Which of 12 crystals that contain nitrogen has an effective hole mass of 0.349 mₑ, within 0.020 mₑ? To find out, the effective hole mass is calculated with PBE in VASP, one candidate at a time.

The table shows the band gap for every candidate, taken from earlier calculations.

```
candidate	structure	band gap (eV)
AlGa2In2N5	C222_1	0.675
Al2GaN3	Pm	2.993
Al3GaIn2P3N3	Cm	0.831
AlGa2P2N	Cm	0.368
La2HfN2O2	P-6m2	1.492
YInN2	P4/nmm	0.740
Y2Sc3In2N7	Imm2	0.976
YScAl2N4	Pmm2	0.831
Hf2SnN4	Imma	1.457
La3Si2N3O4	I-4m2	1.168
Y2ScAl3N6	Pmmm	0.816
YSc4GaN6	P2/m	0.335
```

A pattern from earlier results for crystals that contain nitrogen helps here: those whose band gap is larger mostly have an effective hole mass that is larger.

The first candidate is AlGa2P2N, with an effective hole mass of 0.502 mₑ.

The value is above the target, so the next choice is YSc4GaN6, with a smaller band gap of 0.335 eV, and it gives 0.358 mₑ.

This is the crystal the search was looking for, found after two runs.